# Screening of crystals of space group Pm for a given band gap

Which of 12 crystals of space group Pm has a band gap of 0.907 eV, within 0.100 eV? Band gap is calculated for one candidate at a time with PBEsol in GPAW. Crystal structures were relaxed with r2SCAN before these calculations.

Each candidate is listed with its known mean atomic mass.

```
candidate    mean atomic mass (u)
TiSi2GeO8                    25.4
HfSi2GeO8                    36.3
Sc3Ga3In2N8                  42.9
HfTi2IrSi4                   72.3
Ti2V2Si3Ge                   44.3
TaNb2AsO10                   43.0
TaNbO5                       50.6
Si5GeN8                      23.2
ZrSi2GeO8                    29.0
KNaH2S2                      21.4
Si11C                        26.7
Si3Ge3N8                     29.6
```

The choice of the next candidate follows a trend seen in earlier results for crystals of space group Pm: a higher mean atomic mass mostly comes with a smaller band gap.

First calculated: KNaH2S2, with a band gap of 2.892 eV. The value is too high. Ti2V2Si3Ge, whose mean atomic mass is higher at 44.3 u, is calculated next and gives 0.000 eV. A straight line through the last two results puts the target at a mean atomic mass of about 37.1 u. Of the candidates left, HfSi2GeO8 comes nearest, at 36.3 u, and it gives 1.700 eV. Fitting a straight line to the last two points gives a mean atomic mass of about 40.0 u. Sc3Ga3In2N8, at 42.9 u, is the nearest match left. It yields 1.325 eV. Too high. Next candidate with a higher mean atomic mass: TaNb2AsO10 (43.0 u), result 0.160 eV. Status: no match. Expected mean atomic mass range, from the results so far and the search rule: 42.9 u to 43.0 u. Untried candidates in that range: none. Closest result: Sc3Ga3In2N8, with 1.325 eV.